Films that contain tellurium screened for a target electron affinity

From a set of 15 films that contain tellurium, a crystal with an electron affinity of 2.9 eV (tolerance 0.1 eV) is sought. The calculations are carried out with PBE0@PBE in GPAW 26.7.0, for one candidate at a time. The structural parameters on which these values rest were obtained in an earlier relaxation with PBE.

The following table lists the band gap of the candidates, taken from previous calculations.

\begin{tabular}{lrrr}
\hline
candidate & crystal structure & film & band gap (eV) \\
\hline
GeTe(11-20) & R3m & 10.6 Å & 1.6 \\
Zn2TeSe(11-20) & R3m & 4.2 Å & 3.9 \\
Cd3TeSeS(100) & Imm2 & 8.9 Å & 2.6 \\
Cd2TeS(11-20) & R3m & 4.4 Å & 3.5 \\
Ga4TeSe5(010) & – & 12 Å, Te at the surface & 2.7 \\
CdTe(110) & zinc blende & 14.0 Å & 2.5 \\
Pb6Te2SeS3(110) & P2/m & 7.6 Å & 1.9 \\
ZnCd2Te2S(010) & Cm & 4.4 Å & 3.7 \\
HfGeTe4(110) & Cmc2\_1 & 11.5 Å & 1.6 \\
MgTe(10-10) & P6\_3mc & 4.0 Å & 4.3 \\
Pb5TeS4(100) & C2/m & 12.4 Å & 2.0 \\
Zn3TeSeS(11-20) & P3m1 & 6.1 Å & 3.5 \\
Na2Te(010) & Pnma & 7.2 Å & 3.0 \\
Ge2SnTe2S(010) & Cm & 6.3 Å & 1.6 \\
Cd3Te2S(10-10) & – & 12 Å, S at the surface & 2.3 \\
\hline
\end{tabular}

In earlier results for films that contain tellurium, those with a larger band gap have, for the most part, a smaller electron affinity. The selection of candidates takes this into account.

The initial calculation, for Zn2TeSe(11-20), returns 2.7 eV. This lies below the target. With its smaller band gap of 3.5 eV, Cd2TeS(11-20) is calculated next and gives 3.1 eV. A straight line through the last two results puts the target at a band gap of about 3.7 eV. Among the remaining candidates, ZnCd2Te2S(010) comes nearest, with 3.7 eV, and it gives 2.9 eV. The deviation from the target is within the tolerance, which identifies this crystal as the one sought.